Screening crystals that contain indium by their band gap

Out of 9 crystals that contain indium, we look for a crystal whose band gap comes to 0.4 eV, allowing 0.1 eV. Its band gap is computed candidate by candidate with revPBE in GPAW. Before these calculations, the crystal structures had been relaxed with a different method, namely PBE. The following table gives the known mean atomic mass of each candidate.

```
candidate   structure  mean atomic mass (u)
InAgS2          I-42d                 71.70
InBP2           P-4m2                 46.89
CuInS2          I-42d                 60.62
In2Pd2Bi         P3m1                130.29
Sc2InN3          Immm                 41.13
InBSb2            R3m                 92.29
Ga3InAs3P        Pmm2                 72.47
NaInCl4          R-3m                 46.60
Li4InAuGe2       R-3m                 60.60
```

Among crystals that contain indium, a higher mean atomic mass has mostly gone together with a smaller band gap in earlier results, and the search uses this to decide which candidate to try.

For the first candidate, Sc2InN3, the band gap is found to be 1.2 eV. Because the last value is too high, the next candidate should have a higher mean atomic mass. Ga3InAs3P, at 72.47 u, is chosen and yields 0.3 eV. This is within the tolerance around the target of 0.4 eV, so the crystal sought has been found.